## Cd2GeSnO6 (R3): the biaxial strain in the (0001) plane needed for a target band gap

This search finds the biaxial strain in the (0001) plane that gives Cd2GeSnO6 (R3) a band gap of 0.837 eV, within 0.020 eV. Each run is a PBE calculation in VASP 6.6.1. The accessible settings are limited to 0, +0.8, +1.6 and +2.4 %.

The first run, at +1.6 %, gives 0.894 eV. One run cannot show the direction for a value above the target. A run at 0 % is added and gives 1.066 eV. The linear estimate from the last two runs is about +2.13 %. The closest setting available is +2.4 %, which gives 0.793 eV. The settings +1.6 % and +2.4 % are neighbours, and the target of 0.837 eV falls between their results. Neither is within tolerance. The best available is +2.4 %, with 0.793 eV. Interpolation between the two suggests about +2.05 %.